Which of 10 crystals that contain gallium has a Fermi velocity of 10.995 ×10⁵ m/s, within 0.200 ×10⁵ m/s? Candidates are calculated one after another with PBE+D3 in CP2K. The table lists the mean nearest-neighbour distance for each candidate, known from earlier calculations.

| candidate | mean nearest-neighbour distance (Å) |
|---|---|
| CaGa2 (P6/mmm) | 2.75 |
| GaAg (WC type) | 2.79 |
| GaAlSb2 (P4/mmm) | 2.87 |
| Ga2Au (antifluorite) | 2.64 |
| AlGaSbN (Pmm2) | 2.15 |
| GaN (WC type) | 2.18 |
| GaGeSn2 (Cm) | 2.77 |
| GaAlAs2 (P4/mmm) | 2.65 |
| GaAlP2 (P4/mmm) | 2.54 |
| GaIn2 (I4/mmm) | 3.13 |

Among crystals that contain gallium, a larger mean nearest-neighbour distance has mostly gone with a higher Fermi velocity in earlier results, and the search uses this to choose.

Starting with AlGaSbN gives 7.564 ×10⁵ m/s. With the result too low, GaAlP2 is chosen for its larger mean nearest-neighbour distance of 2.54 Å. It returns 5.939 ×10⁵ m/s. GaAlP2 does not follow the rule of thumb: its result lies further from the target. The mean nearest-neighbour distance is only part of the picture. Since the result falls short of the target, GaIn2 follows, its mean nearest-neighbour distance being larger at 3.13 Å. The result is 11.157 ×10⁵ m/s. With this result, the crystal sought has been found, and the search stops after three runs.